The aim is to find, among 9 crystals that contain potassium, one with a minimum direct gap of 0.5 eV, within 0.1 eV. Candidates are calculated one by one with r2SCAN in GPAW.

Earlier calculations give the volume per atom of each candidate:

<table>
<tr><th>candidate</th><th>volume per atom (Å³)</th></tr>
<tr><td>KLaZr2O6 (I-42m)</td><td>13.83</td></tr>
<tr><td>CsKGeH6O6 (R3)</td><td>11.24</td></tr>
<tr><td>KSnSb (P6_3mc)</td><td>36.54</td></tr>
<tr><td>KNaSe (P4/nmm)</td><td>31.42</td></tr>
<tr><td>CsKMgSe2 (P-4m2)</td><td>34.26</td></tr>
<tr><td>KAgBr2 (P-3m1)</td><td>29.28</td></tr>
<tr><td>K3NaH4 (Pmmm)</td><td>20.15</td></tr>
<tr><td>KLiTe (P4/nmm)</td><td>29.97</td></tr>
<tr><td>KNa2ScF6 (Fm-3m)</td><td>17.36</td></tr>
</table>

The choice is guided by earlier results for crystals that contain potassium: where the volume per atom is larger, the minimum direct gap is mostly smaller.

1. For CsKMgSe2, the first candidate, the minimum direct gap comes out as 2.3 eV.
2. The result exceeds the target, so a crystal with a larger volume per atom follows. KSnSb, with 36.54 Å³, gives 0.6 eV.

This crystal meets the target of 0.5 eV, and the search ends after two runs.